## W (bcc): determination of the volume per atom required for a specified pressure

The task is to find the volume per atom at which the pressure of W (bcc) reaches -0.6 GPa, to within 0.7 GPa. Calculations with revPBE in the unnamed plane-wave code are used to answer it. For this study, calculations are possible at 15.64, 15.848, 15.932 and 16.291 Å³ and at no other setting.

The first run, at 15.932 Å³, gives 4.7 GPa. The value so far is too high. Since a smaller volume means a higher pressure, the next setting is 16.291 Å³, on the side this indicates. It gives -0.3 GPa. That is close enough to the target, and the search stops at this point.